# Tuning the band gap of ZnS (wurtzite) by biaxial strain in the plane normal to [001]

At which biaxial strain in the plane normal to [001] does the band gap of ZnS (wurtzite) come to 1.95 eV, within 0.01 eV? Calculations with PBEsol in the unnamed code answer this. Runs are available only at the following settings: 0, +0.6, +1.2, +1.8, +2.4 and +3 %.

Starting at 0 %, the calculation gives 2.15 eV. Since the first value, taken at one end of the available settings, was too high, the remaining candidates all lie on a single side. Next comes +1.2 %, and it gives 2.13 eV.

The last step went the right way but not far enough, so the next run goes further, to +1.8 %. It gives 2.07 eV. Drawing a straight line through the last two results puts the target near +3.00 %. The closest setting on offer is +3 %, and it gives 1.95 eV. The result lies within the tolerance, and the search is finished.